**Finding the uniaxial strain along z that gives AlN (wurtzite) the wanted width of the top valence band**

At which uniaxial strain along z does the width of the top valence band of AlN (wurtzite) reach 2.48 eV, within 0.01 eV? I answer this question with PBE calculations in the unnamed code. For this question, I am limited to -3, -2.4, -1.8, -1.2, -0.6 and 0 %.

At 0 % the calculation gives 2.34 eV.

At the extreme setting I started from, the result was too low. With just one direction left open, -0.6 % is next, and it gives 2.38 eV.

The change was in the right direction, though not large enough. A run further on, at -1.8 %, yields 2.47 eV.

That is close enough to the target of 2.48 eV, and I stop after three runs.